A screen of mercury-doped crystals for a chosen substitution energy

We want to find which of 9 mercury-doped crystals has a substitution energy of 15.263 eV, within 0.200 eV. We calculate the substitution energy for one candidate at a time with r2SCAN in VASP.

The table below lists the distance to the site's neighbours for each candidate, taken from earlier calculations.

```
candidate    crystal structure                      defect  mean distance to neighbours (Å)
Nb3In                    Pm-3n  Hg-doped, cell of 32 atoms                             2.97
Al2GaInN4                P-42m  Hg-doped, cell of 32 atoms                             2.26
In4Sb3As                 P-43m  Hg-doped, cell of 32 atoms                             2.77
BN                 zinc blende  Hg-doped, cell of 54 atoms                             1.97
ScGaCu2O4                P-3m1  Hg-doped, cell of 32 atoms                             2.29
MgGa2SnAs4               I-42m  Hg-doped, cell of 40 atoms                             2.64
AlIn2N3                   P3m1  Hg-doped, cell of 24 atoms                             2.31
Ga3AgAs2Se2              P-4m2  Hg-doped, cell of 32 atoms                             2.71
Al5Co2                P6_3/mmc  Hg-doped, cell of 28 atoms                             2.65
```

To choose the next candidate, I rely on earlier results for mercury-doped crystals: those with a larger distance to the site's neighbours mostly have a lower substitution energy. The first candidate is Hg-doped MgGa2SnAs4, and its substitution energy is 1.611 eV. To raise the result, we look for a crystal with a smaller distance to the site's neighbours. Hg-doped BN, at 1.97 Å, gives 15.264 eV. The result falls within the tolerance, so this is the crystal the search is after.